A search of crystals that contain germanium for a prescribed band gap

Among 8 crystals that contain germanium, we seek a crystal whose band gap equals 1.930 eV to within 0.080 eV. Candidates are calculated one after the other with PBE+D3(BJ), using VASP.

The volume per atom of each candidate is known from earlier calculations and is listed in the following table.

```
candidate,structure,volume per atom (Å³)
K2GeBr6,P2_1/c,30.5
Ge3N4,Fd-3m,10.2
InGeSbSe4,R3m,24.1
Zn2SiGeN4,Pc,11.0
GeSnS4,P2/m,20.9
MgZnGe4O10,Amm2,11.0
GeSeS,P-3m1,20.8
Ca6GeSnO2,P4/mmm,21.1
```

Among crystals that contain germanium, a larger volume per atom has mostly gone with a smaller band gap in earlier results, and the choice is made accordingly.

The search begins with MgZnGe4O10. Its band gap is 1.623 eV. Being below the target, the result points to a crystal with a smaller volume per atom. For Ge3N4, with 10.2 Å³, the calculation gives 1.943 eV. Since this crystal matches the target of 1.930 eV, the search concludes with it.